At what strain along [100] under uniaxial stress does the volume per atom of RuTe2 (Pnnm) reach 24.07 Å³, within 0.02 Å³? Calculations with PBE in Quantum ESPRESSO answer this. Calculations can be run at 0, +1.2, +2.4 and +3.6 % and at no other settings.

The search starts at 0 %. The result there is 23.67 Å³.

The last result was too low. The choice of the next setting follows from the fact that stretching a crystal usually gives it more volume. That setting is +2.4 %. It yields 23.93 Å³.

The next setting comes from a straight line through the last two runs, which gives about +3.7 %. The nearest available choice is +3.6 %. The run there gives 24.06 Å³.

The search ends here, after three runs. The result is within the tolerance.